Using the unnamed code and PBE, the band gap of 12 films that contain aluminium is calculated one candidate at a time until a value of 2.587 eV within 0.100 eV is found.

The mean nearest-neighbour distance of each candidate is known from earlier calculations and is listed below.

```
candidate	crystal structure	film	mean nearest-neighbour distance (Å)
Al3Ni2Pt2Ru3(11-20)	–	8 Å, Ru at the surface	2.4274
ScAlMgO4(11-20)	R3m	8.2 Å	1.9110
Mn2AlAs(100)	P2_1	4.7 Å	2.4773
ScAlIn2N4(010)	Cm	3.4 Å	1.9180
TiAl4(11-20)	R-3m	7.3 Å	2.7483
LiAl3(111)	Cu3Au type	14.0 Å	2.8149
AlGa4P5(100)	Imm2	5.8 Å	2.3600
Al2CoNi(110)	P4/mmm	6.1 Å	2.4463
SrAl2GaSi(11-20)	P-3m1	8.4 Å	2.6636
Al2BN3(100)	Cmc2_1	13.4 Å	1.6946
Al2Ga2InAs2P3(010)	Cm	8.0 Å	2.3999
AlInBiAs(11-20)	R3m	15.6 Å	2.5958
```

For films that contain aluminium, earlier results indicate that the band gap is mostly smaller where the mean nearest-neighbour distance is larger. Candidates are chosen accordingly.

The search starts with SrAl2GaSi(11-20), which gives 0.000 eV. A smaller mean nearest-neighbour distance is sought because the last value is too low. The candidate ScAlMgO4(11-20) (1.9110 Å) is taken and gives 3.594 eV. With the result too high, AlGa4P5(100) is calculated next, as its mean nearest-neighbour distance of 2.3600 Å is larger. The value obtained is 0.533 eV. With the result too low, ScAlIn2N4(010) is calculated next, as its mean nearest-neighbour distance of 1.9180 Å is smaller. The value obtained is 1.627 eV. No crystal was found. The mean nearest-neighbour distance sought was narrowed to the range from 1.9110 Å to 1.9180 Å by the results and the guiding rule, and no untried candidate falls within it. The closest value, 1.627 eV, was recorded for ScAlIn2N4(010).